The question was at which share of Zn replaced by Mg the volume per atom of ZnO (wurtzite) would reach 12.13 Å³, within 0.01 Å³, and we answered it with PBE calculations in VASP. Only the settings 0, 16.7, 50, 83.3 and 100 % are admissible for the calculations.

At 83.3 %, the starting point, the calculation gave 12.19 Å³.
The value was above the target, but a single point did not show the direction, so we tried 100 % next and got 12.14 Å³.
So we had hit the target within the tolerance and stopped.